The aim is to find the biaxial strain in the (100) plane that brings the volume per atom of SiGeN2O (P2_1) to 13.60 Å³, within a tolerance of 0.04 Å³. The calculations are carried out with MACE-MPA-0 in MACE 0.3.16. No settings other than -2, -1, 0, +1 and +2 % could be computed in this series.

The series began at 0 %, with a result of 13.23 Å³.

The present result is too low, and because stretching a crystal usually gives it more volume, the appropriate side of the range is clear. The next run, at +2 %, returned 13.61 Å³. The result agrees with the target of 13.60 Å³ within the tolerance, so no further runs are needed. The search took two runs.